### Selection of a crystal from crystals of space group R-3 for a set volume per atom

The aim was to find which of 11 crystals of space group R-3 had a volume per atom of 11.87 Å³, within 0.20 Å³. The volume per atom was calculated with PBE in Quantum ESPRESSO for one candidate at a time.

The candidates are listed below together with their mean atomic mass, which was known in advance.

```
candidate    mean atomic mass (u)
Ti8O13                      28.14
Al3InO6                     29.18
Li16Sb2N8O                  17.87
Zr8O13                      44.66
Hf8O13                      77.90
BaSnB2O6                    37.37
Cs2LiOs2O6                  68.11
Sc4Zr2TiO12                 31.69
Li2MgC2O6                   14.38
Al2O3                       20.39
Y6TeO12                     44.90
```

Earlier results for crystals of space group R-3 showed that those with a higher mean atomic mass mostly had a larger volume per atom, and this guided the choice of candidates. Y6TeO12 was calculated first, and its volume per atom was found to be 13.85 Å³. The value lay above the target, so the search moved to a lower mean atomic mass. For BaSnB2O6, with 37.37 u, the calculation gave 13.25 Å³. A straight line through the last two results put the target at a mean atomic mass of about 20.05 u. Of the candidates left, Al2O3 came nearest, at 20.39 u, and it gave 9.26 Å³. A linear estimate based on the last two results gave a mean atomic mass of about 31.50 u. The candidate Sc4Zr2TiO12, with 31.69 u, was closest and resulted in 11.75 Å³. With this result the search was complete, as the crystal met the target.